### Adjustment of the pressure for a chosen volume per atom of FePd2Pt (Heusler)

To find the pressure that gives FePd2Pt (Heusler) a volume per atom of 14.626 Å³ within 0.030 Å³, I ran a series of r2SCAN calculations with VASP. Only a fixed set of settings could be run, namely 0, 2, 4, 6 and 8 GPa.

The starting point was 6 GPa, where the value came out as 14.350 Å³. It is known that pressure lowers the volume per atom. Because the current value was too low, this pointed to 2 GPa as the next setting, and the run there gave 14.620 Å³. The result meets the target of 14.626 Å³ within the tolerance, which ended the search after two runs.